Out of 8 crystals of space group R-3m that contain oxygen, which has a minimum direct gap of 1.68 eV, within 0.10 eV? I computed candidates one after another with PBE+D3(BJ) in CP2K. Geometries come from an earlier relaxation with PBE. Each candidate's mean atomic mass is known in advance:

| candidate | mean atomic mass (u) |
|---|---|
| LiAlO2 | 16.5 |
| MgZn3O4 | 35.6 |
| Mg6ZnO7 | 23.1 |
| Li7AgO4 | 18.4 |
| Na7AgO4 | 27.7 |
| Cs2O | 93.9 |
| Cu7AgO4 | 51.4 |
| BaMgC2O6 | 28.2 |

Going by past results for crystals of space group R-3m that contain oxygen, those with a higher mean atomic mass mostly show a smaller minimum direct gap, and the candidate is chosen accordingly.

Starting with BaMgC2O6: 4.19 eV.

Above the target. A higher mean atomic mass is tried with Cu7AgO4 (51.4 u), which gives 0.33 eV.

A straight line through the last two results puts the target at a mean atomic mass of about 43.3 u. Closest among those left is MgZn3O4 (35.6 u), which gives 1.42 eV.

The search stops here with no candidate found. Both the data so far and the guiding rule point to a mean atomic mass between 28.2 u and 35.6 u. No untried crystal has one in that range. The closest after three runs was the value for MgZn3O4, 1.42 eV.